Among 13 crystals that contain hafnium, I looked for one with a band gap of 4.39 eV to within 0.20 eV, running TPSS in VASP on one candidate after the other. The crystal structures were relaxed with PBE beforehand, and these calculations use those geometries.

For each candidate the mean atomic mass is already available, as listed here.

| candidate | structure | mean atomic mass (u) |
|---|---|---|
| Sr2HfSnO6 | Fm-3m | 56.84 |
| HfTiO4 | P-4m2 | 48.39 |
| HfSiO4 | P6_3mc | 45.10 |
| HfSiC2 | P6_3mc | 57.65 |
| Mg2HfSn2O8 | C2/m | 45.58 |
| Zr3HfO8 | I-42m | 48.35 |
| HfTi2NbSi4 | Pmmm | 59.93 |
| HfTaO4 | R-3m | 70.57 |
| Hf3SnO8 | C2/m | 65.18 |
| HfTaC2 | R-3m | 95.87 |
| HfMoCN | R3m | 75.11 |
| HfBrCl | P4/nmm | 97.95 |
| HfSnO4 | Cmmm | 60.20 |

Earlier results for crystals that contain hafnium show that those with a higher mean atomic mass mostly have a smaller band gap. That guides the choice of the next candidate. Starting with Hf3SnO8, the calculated band gap is 2.74 eV. The result is below the target, so I moved to a crystal with a lower mean atomic mass, namely Zr3HfO8 at 48.35 u. It gives 4.27 eV. That result is within the tolerance of the target, so this is the crystal the search was after.